**A crystal with the wanted volume per atom among crystals of space group P3m1**

Using UPET with PET-OMAD-S, candidates among 13 crystals of space group P3m1 are calculated one by one until one has a volume per atom of 18.280 Å³, within 0.600 Å³.

For each candidate the table gives the mean atomic mass, which is known beforehand.

```
candidate   mean atomic mass (u)
Si3SnPbC3                  55.77
GaB2P3                     30.71
AgGaS2                     60.43
ZnBe3Se4                   51.04
Y3Al2InN6                  43.30
Cd2HgTe2Se                126.60
HgSnAsN                   102.06
TaSi7C8                    29.60
Si5Sn7                     80.95
Ga4AsP3                    55.84
In2BAs3                    77.54
MgSnPbSe3                  97.85
Al2GaSb3                   81.49
```

Earlier results for crystals of space group P3m1 show that those with a higher mean atomic mass mostly have a larger volume per atom. This guides the choice. For Si3SnPbC3, taken first, the volume per atom is 15.664 Å³. The result is below target. Next comes AgGaS2, whose mean atomic mass is higher at 60.43 u, and it gives 18.385 Å³. It meets the target of 18.280 Å³. This is the crystal sought.